Among 13 crystals that contain zinc, I looked for one with a maximum zone-centre phonon frequency without LO shift of 289 cm⁻¹ within 10 cm⁻¹, calculating the maximum zone-centre phonon frequency without LO shift with PBE+D3(BJ) in SIESTA for one candidate at a time.

The following table lists the mean atomic mass, already known for every candidate.

| candidate | structure | mean atomic mass (u) |
|---|---|---|
| MgZn3Se4 | Pmm2 | 67.04 |
| Zn3HgS4 | P-4m2 | 65.62 |
| Zn3CdO4 | P-43m | 46.57 |
| ZnGeN2 | R-3m | 41.51 |
| ZnSiN2 | R-3m | 30.37 |
| ZnSn3O4 | Pmm2 | 60.69 |
| MgZn3Te2S2 | P3m1 | 67.47 |
| MgZn6CdS8 | P-42m | 49.09 |
| ZnS | P6_3mc | 48.72 |
| Mg3Zn2Se5 | Immm | 59.85 |
| Mg3ZnO4 | Pm-3m | 25.29 |
| ZnSnO2 | P4mm | 54.02 |
| Zn4SeS3 | P3m1 | 54.58 |

Earlier results for crystals that contain zinc show that those with a higher mean atomic mass mostly have a lower maximum zone-centre phonon frequency without LO shift. I used this trend to guide the choice of candidates.

My first calculation was for MgZn6CdS8, giving 392 cm⁻¹.

That is too high. Moving to a higher mean atomic mass, I calculated Mg3Zn2Se5, whose mean atomic mass is 59.85 u, and found 288 cm⁻¹.

This agrees with 289 cm⁻¹ within the tolerance, so no further candidates needed to be examined.